This section determines the strain along [0001] under uniaxial stress at which HfNbO4 (R-3m) attains a volume per atom of 10.85 Å³, with a tolerance of 0.01 Å³. All runs use CHGNet 0.3.0 in the chgnet package. Calculations can be run only at the settings 0, +1.2, +2.4 and +3.6 %.

We begin at 0 %. The result is 10.81 Å³. The current value is too low. Since stretching a crystal usually gives it more volume, the setting should move accordingly. The next run uses +2.4 %. Its value is 10.88 Å³.

The last two runs define a straight line. It meets the target at roughly +1.4 %, so the next run is at +1.2 %. The value is 10.85 Å³. This lies within the tolerance. The search ends here.